The effective hole mass of crystals of four elements and the selection of a candidate

In this section, 10 crystals of four elements were searched for one with an effective hole mass of 0.78 mₑ to within 0.08 mₑ. The runs were made one after another with mBJ in VASP. Relaxation of the crystal structures had been carried out earlier, with PBE.

For each candidate, the minimum direct gap was available from previous calculations, as the table shows.

| candidate | structure | minimum direct gap (eV) |
|---|---|---|
| Mg2WGeO6 | R3 | 2.19 |
| Zn2GaIn3O8 | Cm | 2.39 |
| Na2CaIN | P4/mmm | 1.35 |
| LuAl2BiO6 | R3 | 4.04 |
| Mg2TiGeO6 | R3 | 4.44 |
| RbCd2AsSe | I-4m2 | 0.50 |
| NaLaZr2O6 | I-42m | 4.13 |
| Zr2HfSiO8 | I-4 | 5.16 |
| ZrTiGe2O6 | Pmm2 | 2.91 |
| AlGa2AsP2 | P3m1 | 2.25 |

Previous results had indicated that, among crystals of four elements, a larger minimum direct gap usually meant a larger effective hole mass, and candidates were chosen with this in view.

For Mg2TiGeO6, the first candidate, the effective hole mass was 2.00 mₑ. This was too high, so a crystal with a smaller minimum direct gap was taken next: Mg2WGeO6, whose minimum direct gap was 2.19 eV. It gave 2.24 mₑ. With Mg2WGeO6, the search moved away from the target, contrary to the rule of thumb. The minimum direct gap clearly did not account for everything, and the search continued. As the value was above the target, RbCd2AsSe was calculated next, having a smaller minimum direct gap, 0.50 eV. It gave 0.17 mₑ. A straight line through the two most recent results met the target at a minimum direct gap of about 1.00 eV. Since Na2CaIN came nearest with 1.35 eV, it was taken next and gave 0.79 mₑ. This result met the target of 0.78 mₑ within the tolerance, so the crystal sought had been identified after four runs.